**Search for the biaxial strain in the (001) plane that gives Si5GeN8 (Pm) a target in-plane stress**

The question is at which biaxial strain in the (001) plane the in-plane stress of Si5GeN8 (Pm) reaches -9.095 GPa, within 0.900 GPa. Calculations with PBEsol in VASP 6.6.1 answer it. Calculations can be performed at -2, -1, +1 and +2 % and at no other setting.

A first run at +2 % gives 8.353 GPa.

The last result was too high. It follows from physics that more stretching needs more tensile stress. The search accordingly proceeds to +1 %. The run gives 4.296 GPa.

By a straight line through the last two points, the target lies near -2.3 %. -2 % is the nearest setting available. It yields -9.223 GPa.

This matches the target of -9.095 GPa closely enough. The search ends.

Below, the runs are listed in the order in which they were carried out.

```
strain (%)  in-plane stress (GPa)
2                           8.353
1                           4.296
-2                         -9.223
```